Determination of the biaxial strain in the (110) plane that gives GaAl3N4 (P-4m2) a specified band gap

Calculations with r2SCAN in VASP are used to find the biaxial strain in the (110) plane that brings the band gap of GaAl3N4 (P-4m2) to 3.75 eV within 0.01 eV. Calculations are available only at the following settings: -3.6, -2.4, -1.2 and 0 %.

A first calculation at 0 % yields 3.82 eV. With the first run at the limit of the range giving too high a value, the remaining settings all lie on one side of it. Of these, -1.2 % is taken next. The result is 3.75 eV. The result is close enough to the target, and the search stops after two runs.